The task is to find, among 11 crystals that contain tin, one with a minimum direct gap of 3.3 eV, within 0.2 eV. Candidates are calculated one by one with HSE06 in VASP. The crystal structures were relaxed beforehand with PBEsol. The following table gives the mean atomic mass, known in advance, for all candidates:

```
candidate       structure  mean atomic mass (u)
TiPtSn       half-Heusler                120.55
ZnSnSb2             I-42d                106.90
Cs2SnBr4Cl2        I4/mmm                 86.12
CdSnO3                R-3                 55.82
Cd4SnS6                Cc                 69.16
Si5Ge6Sn               C2                 57.91
ScInSiSnO7             P1                 38.05
SiGe4Sn              Imm2                 72.89
Sr2HfSnO6            I4/m                 56.84
Sn3N4                P31c                 58.88
SiGeSn2O8             I-4                 38.84
```

Earlier work on crystals that contain tin links mean atomic mass to minimum direct gap. A higher mean atomic mass mostly comes with a smaller minimum direct gap. The choice of candidates follows this.

First comes Sn3N4. The calculated minimum direct gap is 1.6 eV.

This is too low. The next candidate should have a lower mean atomic mass. ScInSiSnO7, at 38.05 u, gives 4.7 eV.

The last two results, joined by a straight line, suggest a mean atomic mass of about 47.46 u. Next is CdSnO3, whose mean atomic mass of 55.82 u comes nearest. It gives 2.9 eV.

The result is below the target, so we pick a crystal with a lower mean atomic mass. This is SiGeSn2O8, with 38.84 u. It yields 3.4 eV.

This is within the tolerance. The search is complete.